The task: find the pressure at which Ag2O (Pn-3m) has a minimum direct gap of 0.288 eV, to within 0.010 eV. We compute with r2SCAN in GPAW. Only 0, 3, 6 and 12 GPa are available as settings for the runs.

A first run at 0 GPa returns 0.234 eV. The first run uses the extreme setting and gives a value that is too low. Only settings on one side remain, so the search moves to 6 GPa, which gives 0.338 eV. A linear estimate puts the target at about 3.1 GPa. The closest available setting is 3 GPa, which yields 0.288 eV. We accept this result, since it falls within the tolerance around the target 0.288 eV. The search ends after three runs.